**Looking through crystals that contain copper for a target density**

Finding which of the 11 crystals that contain copper has a density of 6.0 g/cm³, within 0.2 g/cm³, meant calculating the candidates one after the other, which I did with MACE-MPA-0 in MACE. The table below lists the mean atomic mass of each candidate, which was already known.

| candidate | mean atomic mass (u) |
|---|---|
| CoCuSi2 (Pmn2_1) | 45 |
| CoCuSi4 (R-3m) | 39 |
| CuSb4 (Ccce) | 110 |
| SrCuSO (Cmcm) | 50 |
| Fe8Ni3Cu (P-3m1) | 57 |
| Co3Cu (Cmmm) | 60 |
| Mg2ZnCdCu2O6 (Cm) | 37 |
| Ti2NiCu3W2 (I4mm) | 89 |
| KMnCuCl6 (P312) | 41 |
| Cu3Ge (P-6m2) | 66 |
| In3Cu5O4 (C2) | 61 |

Since earlier results for crystals that contain copper show that a higher mean atomic mass mostly comes with a higher density, I let this guide the choice. The search began with CuSb4, at 7.2 g/cm³. This was too high, which called for a lower mean atomic mass. I chose Ti2NiCu3W2 at 89 u, and the result was 10.6 g/cm³. The result for Ti2NiCu3W2 moved away from the target, against the rule of thumb, so the mean atomic mass is clearly not all that counts. I carried on with the search from there. Being too high, the result pointed to a crystal with a lower mean atomic mass. That was KMnCuCl6, at 41 u, with a result of 2.5 g/cm³. From a straight line through the last two results I estimated a mean atomic mass of about 62 u, and In3Cu5O4, at 61 u, was the closest one still untried. Its result was 6.1 g/cm³. That matches 6.0 g/cm³, so this crystal is the one the search was after.